## How the mean nearest-neighbour distance of NiAg11Sn3Sb (Pm) responds to biaxial strain in the (100) plane

This search looks for the biaxial strain in the (100) plane that brings the mean nearest-neighbour distance of NiAg11Sn3Sb (Pm) to 2.781 Å. A deviation of up to 0.003 Å is accepted. All runs use PBEsol in VASP 6.6.1. Runs were possible only at the settings -3, -2, -1 and 0 %.

The first run, at 0 %, gives 2.839 Å. The value obtained so far is too high. Since stretching a crystal usually moves its atoms apart, the search moves to -2 %. This run gives 2.801 Å.

Fitting a straight line to the last two runs points to about -3.1 %. We take -3 % as the nearest option. The result is 2.782 Å. The result falls within the tolerance. In total, the search took three runs.

The table below lists all runs described above, in the order in which they were made.

| strain (%) | mean nearest-neighbour distance (Å) |
|---|---|
| 0 | 2.839 |
| -2 | 2.801 |
| -3 | 2.782 |